**Screening crystals that contain holmium for a target volume per atom**

The question addressed here is which of 13 crystals that contain holmium has a volume per atom of 14.1 Å³, within 0.5 Å³. The volume per atom is calculated with PBE in VASP 6.6.1, one candidate at a time.

Prior to the search, the mean atomic mass of each candidate is known. These values are given below.

```
candidate    structure  mean atomic mass (u)
HoFe6Ge2Sn4     P6/mmm                    86
Ho2Mn12P7          P-6                    57
HoNiSn            Pnma                   114
HoGa3Fe         P4/mmm                    86
Ho3Co2Si3         Cmcm                    87
HoCr6Al6          Immm                    49
Ho3Fe2Si3         Cmcm                    86
CsHoMnSe3         Cmcm                    98
Ho3Ga2Ni6        Im-3m                    90
HoNi9Mo3          Imm2                    75
LaHoCo10          Imm2                    74
Ho6Co2Sn          Immm                   136
Ho3Co3As2P      I4_1md                    95
```

Among crystals that contain holmium, a higher mean atomic mass has mostly gone with a larger volume per atom in earlier results, and the search makes use of this. For Ho2Mn12P7, the first candidate, the calculated volume per atom is 12.7 Å³. This is too low, so a crystal with a higher mean atomic mass is taken next: LaHoCo10, whose mean atomic mass is 74 u. It gives 14.1 Å³. The search is complete, since this crystal meets the target, 14.1 Å³.